At which pressure does the volume per atom of KNbO3 (R3m) equal 12.69 Å³, within 0.02 Å³? The question is answered by WC calculations in Quantum ESPRESSO 7.5. The setting can take only the values 0, 2, 4 and 6 GPa, and no others are available for calculation.

The initial run is made at 0 GPa and gives 12.87 Å³.

At this stage the result was too high. It is known that pressure lowers the volume per atom. Accordingly, the search moved to 4 GPa, where the calculated value was 12.53 Å³.

A straight line through the last two runs reaches the target at about 2.1 GPa. The nearest available setting, 2 GPa, gives 12.69 Å³.

As this is within the tolerance of the target value, no further runs were made. The search required three runs.

A complete list of the runs, in the order in which they were made, is given in the table below.

| pressure (GPa) | volume per atom (Å³) |
|---|---|
| 0 | 12.87 |
| 4 | 12.53 |
| 2 | 12.69 |